Calculations with PBE+D3(BJ) in VASP 6.6.1 are used to determine the biaxial strain in the (0001) plane at which the volume per atom of TaMo3S8 (P-6m2) equals 18.6 Å³, within 0.1 Å³. Calculations can be carried out at the following settings only: -1.5, 0, +1.5 and +3 %.

The search is begun at 0 %, where 17.6 Å³ is found. It is known that stretching a crystal usually gives it more volume. With the current value too low, the setting is therefore moved to +1.5 %, and 18.1 Å³ is obtained. If the last two points are joined by a straight line, the target is met at roughly +3.0 %. At +3 %, the nearest setting that can be used, the result is 18.6 Å³. Since this lies within the tolerance, no further run is needed.